### Locating a target formation energy among crystals that contain sulfur

The question is which of 9 crystals that contain sulfur has a formation energy of −1.31 eV/atom, within 0.04 eV/atom. The formation energy is calculated for one candidate at a time with PBEsol in SIESTA. Each candidate's mean atomic mass, known beforehand, appears in the table below.

```json
[
  {"candidate": "Mg2SeS (Fmmm)", "mean atomic mass (u)": 40},
  {"candidate": "CoS (NiAs type)", "mean atomic mass (u)": 45},
  {"candidate": "HgGeTeS (P4/mmm)", "mean atomic mass (u)": 108},
  {"candidate": "Mg5ZnHg2Se4S4 (Imm2)", "mean atomic mass (u)": 65},
  {"candidate": "Al2TeS2 (I4_1md)", "mean atomic mass (u)": 49},
  {"candidate": "Cd4Hg2Te4SeS (C2)", "mean atomic mass (u)": 123},
  {"candidate": "Hg2SeS (P-4m2)", "mean atomic mass (u)": 128},
  {"candidate": "Au2S3I (R-3m)", "mean atomic mass (u)": 103},
  {"candidate": "SrCuSO (Pmmm)", "mean atomic mass (u)": 50}
]
```

For crystals that contain sulfur, earlier results point to a link: a higher mean atomic mass usually comes with a higher formation energy. The search uses this as a guide.

First in line is Hg2SeS, whose formation energy is −0.29 eV/atom. This is too high, so a crystal with a lower mean atomic mass is next: SrCuSO, with 50 u. It gives −1.29 eV/atom. Here the search stops, since this crystal meets the target within the tolerance.